### WMoSe2S2 (P-3m1): reaching a target uniaxial stress by varying the strain along [1-100] under uniaxial stress

The question here is at which strain along [1-100] under uniaxial stress the uniaxial stress of WMoSe2S2 (P-3m1) reaches -1.15 GPa, within 0.20 GPa. Calculations with r2SCAN+D3(BJ) in VASP answer it. Since the calculations can only be done at -1, -0.5, +0.5 and +1 %, the question really comes down to which of these settings gets closest.

A first run at +0.5 % gives 1.02 GPa.

The current result is too high, and more stretching needs more tensile stress. Putting those two together, the next setting to try was -0.5 %. It gave -1.05 GPa. This result is within the tolerance, which ends the search.